The share of Pb replaced by Cd at which the transverse speed of sound of PbF2 (fluorite) reaches 2.07 km/s, within 0.05 km/s, is determined from PBEsol calculations performed with VASP. No settings other than 0, 25, 50, 75 and 100 % were available for the calculations.

A value of 1.74 km/s results from the initial calculation at 0 %. The value from the first run at an extreme setting was found to be too low, which left settings on one side only. 50 % was taken next and gave 1.84 km/s. Since the target has not yet been reached, the setting is moved further in the same direction to 75 %, where 1.97 km/s is obtained. Linear estimation based on the last two runs gives a setting of about 94 %. The run at 100 %, the closest available, results in 2.23 km/s. No setting meets the tolerance. The neighbouring settings 75 % and 100 % give results either side of the target of 2.07 km/s, but neither lies close enough. The nearer is 75 %, with 1.97 km/s, and a straight line between the two results reaches 2.07 km/s at about 85 %.